We look for the pressure that brings the volume per atom of TaNb2VN4 (R3m) to 10.204 Å³, allowing a deviation of 0.008 Å³. The runs are PBE calculations carried out in CP2K 2026.2. Here the available settings are 0, 1.5, 3 and 4.5 GPa, and results exist for no others.

Starting at 0 GPa, the result is 10.361 Å³. As the value we have is too high, we use the fact that pressure lowers the volume per atom to decide where to go next. This points to 1.5 GPa, for which the calculation gives 10.307 Å³.

On a straight line through the last two points, the target lies at about 4.4 GPa. The closest setting we can use is 4.5 GPa, and there the result is 10.206 Å³. This is within the tolerance, so the search ends here after three runs.

Taken together, the runs described so far are these, listed in the order in which they were performed:

```
pressure (GPa)  volume per atom (Å³)
0                             10.361
1.5                           10.307
4.5                           10.206
```